## Pressure needed for a given lattice parameter a in MgIrAs2 (R3m)

Calculations with PBE, run in VASP 6.6.1, were used to find the pressure that brings the lattice parameter a of MgIrAs2 (R3m) to 3.9886 Å, allowing a deviation of 0.0040 Å. Calculations for this entry are available only at 0, 1.5, 3, 4.5 and 6 GPa.

At 1.5 GPa, the starting point, the calculation yields 4.0431 Å. The value so far is too high, and since pressure usually shortens the lattice parameters, the next setting to try is 3 GPa, which gives 4.0229 Å. A linear estimate from the last two results puts the target near 5.5 GPa, so the next run is at 6 GPa, the closest setting available, and gives 3.9890 Å. This meets the target of 3.9886 Å within the tolerance, and the search is complete.